**Mean nearest-neighbour distance screening across crystals that contain sodium**

This section searches 14 crystals that contain sodium for one with a mean nearest-neighbour distance of 3.5012 Å to within 0.0600 Å, calculating the mean nearest-neighbour distance of each candidate in turn with r2SCAN in VASP. The following table gives the mean atomic mass, known beforehand, for every candidate.

```
candidate         structure  mean atomic mass (u)
Na3In2CoO6             C2/m                 37.79
Na3Ta2NbB2O12          Amm2                 36.87
NaIn3            Cu3Au type                 91.86
KNaCl2               P4/mmm                 33.25
NaLiGe4N6                Cm                 33.71
Na3BSe3                C2/c                 45.24
Na2PtC2               P-3m1                 53.02
NaCrO2                 R-3m                 26.75
KNaNb2O6             P4/mmm                 34.39
NaBi2           cubic Laves                146.98
NaPb3                P4/mmm                161.15
NaBeBi             P6_3/mmc                 80.33
NaZnN          half-Heusler                 34.13
NaPt3B               P6/mmm                123.81
```

In earlier results for crystals that contain sodium, mean atomic mass and mean nearest-neighbour distance mostly rise together, with a higher mean atomic mass corresponding to a larger mean nearest-neighbour distance. Candidates are chosen accordingly.

1. NaCrO2 is taken first. Result: 2.0986 Å.
2. This is too low, so a crystal with a higher mean atomic mass is next: NaBi2, with a mean atomic mass of 146.98 u. It gives 3.5056 Å.

This crystal satisfies the tolerance for the target value 3.5012 Å, which ends the search after two runs.